Screening crystals of space group P6_3/mmc for a given maximum atomic spin moment

This section searches 8 crystals of space group P6_3/mmc for one with a maximum atomic spin moment of 3.8 μB within 0.1 μB. Each candidate's maximum atomic spin moment is calculated in turn with LDA, using CP2K 2026.2. Each structure had already been relaxed with PBEsol, and these calculations were performed on the resulting geometries. The candidates and their density of states near the Fermi level, as obtained in earlier calculations, are tabulated below.

```
candidate,DOS within 0.2 eV of the Fermi level (states/eV per atom)
Fe2Si,0.89
MnInO3,0.18
MnCoGe,0.73
CrGe,0.45
Co3Si,1.42
MnFeGe,0.81
Fe2Ge,0.95
MnNiSi,0.58
```

The choice is guided by earlier results for crystals of space group P6_3/mmc, in which a higher density of states near the Fermi level usually accompanies a smaller maximum atomic spin moment. Fe2Si is taken first, and its maximum atomic spin moment is 2.2 μB. The value falls short of the target, so the next candidate should have a lower density of states near the Fermi level. MnInO3, at 0.18 states/eV per atom, gives 3.8 μB. This is the crystal that was sought, and the search ends here.